The mean nearest-neighbour distance of Ru (hcp) as a function of pressure

For Ru (hcp), we seek the pressure at which the mean nearest-neighbour distance equals 2.647 Å within 0.001 Å, using EAM calculations in LAMMPS. For reference, the available settings are 0, 3, 6 and 9 GPa, and no others.

We begin at 0 GPa, which gives 2.652 Å. It is known that pressure usually brings the atoms closer together. With the current value too high, the next setting to try is 3 GPa, which yields 2.647 Å. The result meets the target within the tolerance, which ends the search after two runs.